Which of 10 films with (100) faces has an ionisation energy of 5.71 eV, within 0.10 eV? The ionisation energy is calculated with PBEsol in SIESTA, one candidate at a time.

The candidates and their mean nearest-neighbour distances, known from earlier runs:

| candidate | crystal structure | film | mean nearest-neighbour distance (Å) |
|---|---|---|---|
| Li4AgCl5(100) | I4/mmm | 5.6 Å | 2.528 |
| ZrHfSe4(100) | I-4m2 | 5.3 Å | 2.529 |
| Rb5Sr2Bi3(100) | I4/mmm | 11.7 Å | 3.551 |
| In2BAsP2(100) | I-4m2 | 3.8 Å | 2.244 |
| Ba2ZrS4(100) | I4/mmm | 4.9 Å | 2.634 |
| LiLaBi2(100) | P4/nmm | 4.5 Å | 2.978 |
| ZrO2(100) | P4_2/nmc | 7.2 Å | 2.014 |
| SiO2(100) | – | 8 Å, O at the surface | 1.743 |
| TiO2(100) | P4_2/mnm | 11.5 Å | 1.878 |
| HfO2(100) | I4_1/amd | 4.0 Å | 1.965 |

In earlier results for films with (100) faces, a lower ionisation energy was mostly found together with a larger mean nearest-neighbour distance. This steers the choice.

Began with LiLaBi2(100) and got 3.80 eV. The value is too low, so the next pick has a smaller mean nearest-neighbour distance. Li4AgCl5(100), with 2.528 Å, gives 5.04 eV. From a linear estimate the target should lie at a mean nearest-neighbour distance of about 2.285 Å. The nearest candidate still untried is In2BAsP2(100), at 2.244 Å, which gives 4.38 eV. Against the rule of thumb, In2BAsP2(100) ends up further from the target. Evidently the mean nearest-neighbour distance alone does not decide it. Continuing the search. Going to a smaller mean nearest-neighbour distance because the value is too low: HfO2(100), mean nearest-neighbour distance 1.965 Å, result 6.97 eV. Linear estimate from the last two results: target near a mean nearest-neighbour distance of 2.101 Å. Closest remaining candidate is ZrO2(100) (2.014 Å). Result: 5.74 eV. This crystal meets the target of 5.71 eV. Search ended after five runs.